In this example we ask at which pressure the minimum direct gap of ZnSnO2 (P4mm) reaches 2.15 eV, within 0.03 eV. We answer the question with calculations using HSE06@PBE in GPAW 26.7.0. The crystal structures used here had previously been relaxed with PBE+D3(BJ). Only the settings 0, 2, 4 and 6 GPa are available for the calculations.

Our starting point is 0 GPa, which gives 2.45 eV. Since the first run sat at the edge of the available settings and its value was too high, the remaining settings all lie on one side. Of these, 2 GPa is tried next and gives 2.17 eV. The value agrees with the target of 2.15 eV within the tolerance, which concludes the search after two runs.